Setting the lattice parameter a of Ge2SbS2I3 (Cmcm) by varying the pressure

At which pressure does the lattice parameter a of Ge2SbS2I3 (Cmcm) reach 4.125 Å, within 0.002 Å? Runs with rev-vdW-DF2 in VASP answer this. Runs are restricted to 0, 0.5, 1 and 2 GPa, and the search is confined to these settings.

The first run, at 1 GPa, gives 4.112 Å.

It is known that pressure usually shortens the lattice parameters. Because the current value is too low, the next run used 0 GPa and obtained 4.137 Å.

Drawing a straight line through the last two results puts the target near 0.48 GPa. The run at 0.5 GPa, the nearest setting, gives 4.124 Å.

That result is within the tolerance, and the search stops after three runs.